Finding the biaxial strain in the (0001) plane that gives Zr2Hf2TiN5 (R-3m) the wanted density

Our goal here: a density of 9.33 g/cm³ for Zr2Hf2TiN5 (R-3m), within 0.01 g/cm³, by choosing the right biaxial strain in the (0001) plane. All runs are done with SevenNet-l3i5 in SevenNet. You can pick from -1, -0.5, 0, +0.5 and +1 %, and no other settings are possible for the runs.

The first run, at 0 %, gives 9.44 g/cm³. The result so far is too high. Since stretching a crystal usually lowers its density, the next run uses +0.5 %, which gives 9.38 g/cm³. Fitting a straight line to the last two points gives about +0.92 %. The closest setting we can use is +1 %, with a result of 9.33 g/cm³. This value is close enough to the target, and we stop after three runs.